Tuning the ionisation energy of TlBr (rock salt) by thickness of a film with (110) faces

The aim is to find the thickness of a film with (110) faces that gives TlBr (rock salt) an ionisation energy of 5.750 eV, to within 0.030 eV. Runs with PBEsol in VASP 6.6.1 settle the question. Runs are available only at the following settings: 4.6, 9.3, 13.9 and 18.6 Å.

At 13.9 Å, the starting point, the result is 5.291 eV. Since the result lies below the target and one run says nothing about the trend, a second run is made at 4.6 Å. It yields 5.732 eV. That is within the tolerance of the target, so the search ends after two runs in total.